# Which pressure gives CsKMgSe2 (P-4m2) the wanted density

This entry records a search over pressure for CsKMgSe2 (P-4m2). The target is a density of 3.430 g/cm³, within 0.020 g/cm³, and each run is an r2SCAN calculation in GPAW. The available runs cover 0, 1.5, 3 and 4.5 GPa and nothing in between.

The run at 4.5 GPa comes out at 3.913 g/cm³. With the value too high, I used what is known from physics: pressure raises the density. That pointed me to 3 GPa, and the run gave 3.774 g/cm³. Drawing a straight line through the last two results puts the target at about -0.7 GPa. At 0 GPa, the nearest setting I can use, the result is 3.434 g/cm³. This lies close enough to the target of 3.430 g/cm³, and I stopped after three runs.